Strain along [001] under uniaxial stress and the density of Li2TiZnH8 (P-1)

We seek the strain along [001] under uniaxial stress at which Li2TiZnH8 (P-1) has a density of 2.23 g/cm³, within 0.01 g/cm³. The answer comes from PBEsol calculations in VASP. Only the settings -3, -1.5, 0, +1.5 and +3 % are available for runs.

First, a run at -1.5 %. It gives 2.31 g/cm³. The current result is too high. Because stretching a crystal usually lowers its density, the search turned to 0 %, which gave 2.29 g/cm³. The last two runs define a straight line. It meets the target near +4.5 %. The nearest setting we can use is +3 %, which gives 2.23 g/cm³. This is within the tolerance, and the search ends.